Screening films with (11-20) faces for a given electron affinity

One candidate at a time, PBEsol calculations in VASP 6.6.1 give the electron affinity of 11 films with (11-20) faces, until one reaches 4.07 eV within 0.09 eV. Before these calculations, the crystal structures had been relaxed with PBE. The candidates and their band gaps, as found in earlier calculations, are these:

```
candidate,crystal structure,film,band gap (eV)
LuF3(11-20),P-3m1,5.8 Å,6.482
TiSiC2(11-20),P6_3mc,8.0 Å,0.872
KBrO3(11-20),R3m,18.1 Å,4.056
KYS2(11-20),R-3m,6.1 Å,1.768
Al2PN(11-20),P3m1,5.2 Å,1.355
HgCdSe2(11-20),–,"9 Å, Se at the surface",1.022
LiScS2(11-20),R-3m,5.5 Å,1.005
MgZnCdO3(11-20),P3m1,10.1 Å,1.016
InN(11-20),wurtzite,10.7 Å,0.327
AlGa3Sb2As2(11-20),P3m1,10.5 Å,0.845
Al2SbAs(11-20),R3m,10.6 Å,0.503
```

Within films with (11-20) faces, earlier results link a larger band gap to a smaller electron affinity in most cases. This points the search to the next candidate.

Starting with HgCdSe2(11-20), we obtain an electron affinity of 4.67 eV. The result is above the target. We turn to KYS2(11-20), whose band gap is larger at 1.768 eV, and obtain 2.53 eV. Based on a straight line through the last two values, the target lies at a band gap of approximately 1.231 eV. The closest candidate not yet calculated is Al2PN(11-20), at 1.355 eV, and its result is 4.06 eV. This crystal is therefore the one sought, and the search ends after three runs.